This section determines the biaxial strain in its plane for which BiSbTe2S (single layer) attains a mean nearest-neighbour distance of 2.9701 Å, to within 0.0008 Å, using PBE calculations in GPAW. For this question, the available settings are -1, -0.5, 0, +0.5 and +1 %. Runs at any setting in between cannot be made.

As a starting point, a run at 0 % yields 2.9743 Å. So far the value is too high. Since stretching a crystal usually moves its atoms apart, the next setting should lie on the side that corrects this, and -1 % was chosen. It gave 2.9664 Å. Drawing a straight line through the last two runs places the target near -0.53 %. The closest setting that can be used is -0.5 %, and there the result is 2.9703 Å. This is close enough to the target to end the search, which took three runs in total.